At which share of Cl replaced by I does the electronic permittivity of LiCl (rock salt) reach 2.999, within 0.060? This is answered with PBE calculations in VASP. The accessible settings are limited to 0, 25, 50, 75 and 100 %, and no intermediate values can be run.

A first run at 50 % yields 3.493. Too high so far. With only one run the direction is unknown, so 75 % is tried next and gives 3.803.

The last two runs, joined by a straight line, put the target near 10 %. 0 % is the closest available setting and gives 2.958. That result lies within the tolerance, so the search stops here after three runs.

In order of execution, the runs discussed so far are summarized below.

| share replaced (%) | electronic relative permittivity |
|---|---|
| 50 | 3.493 |
| 75 | 3.803 |
| 0 | 2.958 |